The lattice parameter a of OsAsP (Pmn2_1) should come to 2.9309 Å, within 0.0030 Å. The question is which pressure achieves this. Runs with MACE-MPA-0 in MACE 0.3.16 are used to find out. The search is limited to 0, 2, 4, 6 and 8 GPa. Runs cannot be made at any other setting.

A first calculation at 0 GPa gives 2.9843 Å. The value so far is too high. It is known that pressure usually shortens the lattice parameters. The next setting is therefore 4 GPa. It gives 2.9574 Å. A linear estimate from the last two runs points to about 7.9 GPa. The closest setting that can be used is 8 GPa. The result there is 2.9325 Å. The target is met. The search ends here, after three runs.